Among 12 crystals that contain phosphorus, a crystal with a longitudinal speed of sound of 5.35 km/s, within 0.09 km/s, is sought. Candidates are calculated one after the other with r2SCAN+D3(BJ) in the unnamed code.

The mean nearest-neighbour distance of each candidate, as known from earlier calculations, is listed in the following table.

```
candidate             mean nearest-neighbour distance (Å)
TaP (I4_1md)                                        2.512
Al4AsP3 (Cm)                                        2.370
BeCdSn2P4 (I-4)                                     2.321
Ga4AsP3 (Cm)                                        2.357
In2AsP (R3m)                                        2.574
CdSnP2 (I-42d)                                      2.525
Al3In3SbAs3P2 (P31m)                                2.486
AlInAsP (P3m1)                                      2.467
Al3Ga2InP6 (P31m)                                   2.369
Ta2AsP (Pc)                                         2.540
In6Sb2As3P (P31m)                                   2.628
InP (zinc blende)                                   2.546
```

The selection is guided by a trend seen in earlier results for crystals that contain phosphorus: where the mean nearest-neighbour distance is larger, the longitudinal speed of sound is mostly lower.

A first calculation was made for Al4AsP3, giving 7.53 km/s. The last result lies above the target, which points to a crystal with a larger mean nearest-neighbour distance. In2AsP, at 2.574 Å, produces 4.54 km/s. A linear estimate from the last two results places the target near a mean nearest-neighbour distance of 2.519 Å. The closest remaining candidate is CdSnP2, at 2.525 Å, for which 4.76 km/s was obtained. The value is too low. The search moves to a smaller mean nearest-neighbour distance. For AlInAsP, with 2.467 Å, the result is 5.36 km/s. The result matches the target, 5.35 km/s, and this crystal is accepted. The search is completed after four runs.